The task is to find, among 13 crystals of space group Fm-3m, a crystal with a volume per atom of 11.30 Å³, within 0.10 Å³. Each candidate is calculated in turn with LDA in VASP.

The candidates and their mean atomic mass, which is known in advance, are as follows.

```
candidate   mean atomic mass (u)
Nb3Mo                       93.7
VW3                        150.6
Sr2TiMnSe6                  75.2
Ba2TiNbO6                   51.1
WMo3                       117.9
Ba2ZrTiO6                   51.0
LiPt7                      171.6
LiHf2BiO6                   66.9
NaHf2BiO6                   68.5
KHf2BiO6                    70.1
Sr2HfPbO6                   65.7
SrCaTi2O6                   31.9
WPb3O6                      90.1
```

Earlier results for crystals of space group Fm-3m show that those with a higher mean atomic mass mostly have a larger volume per atom. We use this to guide the choice.

The first candidate is WMo3, with a volume per atom of 15.18 Å³. With the result above the target, the next choice is Sr2HfPbO6, which has a lower mean atomic mass of 65.7 u. Its result is 14.01 Å³. That is too high, so the next candidate should have a lower mean atomic mass: SrCaTi2O6, with 31.9 u. It gives 11.29 Å³. With this result within the tolerance, we have found our crystal after three runs in total.